**Biaxial strain in the (001) plane and the strain normal to the plane of Ga5InN6 (Cm)**

The aim was to find the biaxial strain in the (001) plane at which the strain normal to the plane of Ga5InN6 (Cm) reached 0.340 %, within 0.080 %. Each run was a PBEsol calculation in VASP. The settings open to the runs were limited to -1, -0.5, +0.5 and +1 %.

The search began at +1 %, which gave −0.801 %.

At this point the result was too low. It is known that a crystal that is stretched in a plane usually gets thinner across it, so the search moved to −0.5 %. This gave 0.340 %.

That value was close enough to 0.340 %, and the search stopped there, having taken two runs.